Si2GeO6 (C222): finding the biaxial strain in the (100) plane that gives a chosen density

The aim here is to find the biaxial strain in the (100) plane that gives Si2GeO6 (C222) a density of 2.76 g/cm³, within 0.01 g/cm³. I ran the calculations with rigid-ion Morse in LAMMPS. The settings are limited to -1, 0, +1 and +2 %, so any run has to use one of them.

My first run was at −1 %. It gave 2.81 g/cm³. At this point the result was too high. It is known that stretching a crystal usually lowers its density, and that told me which side to search on. The next setting was +1 %, with a result of 2.76 g/cm³. Since this lies within the tolerance, no further runs were needed. The search took two runs in total.